**Finding a target maximum instantaneous d-shell moment among crystals that contain germanium**

The task is to find a crystal with a maximum instantaneous d-shell moment of 1.95 μB, within 0.10 μB. There are 13 crystals that contain germanium to choose from. We calculate them one by one with PBEsol+DMFT in w2dynamics. We did not relax the structures again. They had been relaxed with r2SCAN before. The DMFT results are for the paramagnetic state at 600 K.

Below is the maximum lasting d-shell moment of each candidate, as found in earlier calculations.

| candidate | structure | max. lasting moment of a d shell (μB) |
|---|---|---|
| TiGeN2O | Cc | 0.0 |
| ZrTiGe | I4/mmm | 0.2 |
| CoSiGe | half-Heusler | 0.0 |
| FeGePb | Ima2 | 1.8 |
| MnCoPtGe | F-43m | 3.7 |
| AlCo2SiGe2 | P-4m2 | 0.1 |
| VGe2 | P6_222 | 0.3 |
| TiTaSi3Ge | C2 | 0.1 |
| ZrNiGe | P6_3mc | 0.0 |
| Ru2SiGe3 | P3m1 | 0.1 |
| Mn8Co4SiGe3 | P-43m | 3.4 |
| NiGe | P6/mmm | 0.1 |
| FeGePb | Pbcm | 1.6 |

The maximum lasting d-shell moment helps us here. In earlier results for crystals that contain germanium, crystals with a larger maximum lasting d-shell moment mostly also had a larger maximum instantaneous d-shell moment. The first candidate is TiTaSi3Ge. Its maximum instantaneous d-shell moment comes out as 1.63 μB. The value is below the target. Next comes VGe2, whose maximum lasting d-shell moment is larger at 0.3 μB. The result is 1.91 μB. With this crystal the search is complete.